We look among 13 crystals of space group P-3c1 for one with a band gap of 1.13 eV, within 0.20 eV. The candidates are calculated one after the other with PBE, using VASP.

As a guide, the table below shows the mean atomic mass of each candidate, known beforehand.

| candidate | mean atomic mass (u) |
|---|---|
| CaGa2Si2O8 | 28.0 |
| Mg3Au | 67.5 |
| CaAl2Si2O8 | 21.4 |
| Mg4Sb2O9 | 32.3 |
| Mg4Bi2O9 | 43.9 |
| BaSc2Si2O8 | 31.6 |
| Mg4V2O9 | 22.9 |
| CaSc2Si2O8 | 24.2 |
| Sc2CdSi2O8 | 29.7 |
| Mg4Ta2O9 | 40.2 |
| Ta2Fe4O9 | 48.6 |
| MgSc2Si2O8 | 23.0 |
| CaIn2Si2O8 | 34.9 |

Among crystals of space group P-3c1, a higher mean atomic mass has mostly gone together with a smaller band gap in earlier results, and this is used to choose among the candidates. For the first candidate, CaSc2Si2O8, the band gap comes out at 4.77 eV. That is too high, so the next candidate is a crystal with a higher mean atomic mass: Ta2Fe4O9, whose mean atomic mass is 48.6 u. It gives 0.00 eV. From the last two results, a straight line suggests a mean atomic mass of about 42.8 u. The remaining candidate closest to this is Mg4Bi2O9 (43.9 u), giving 1.15 eV. The result fits the target, so this is the crystal in question. In all, three runs were made.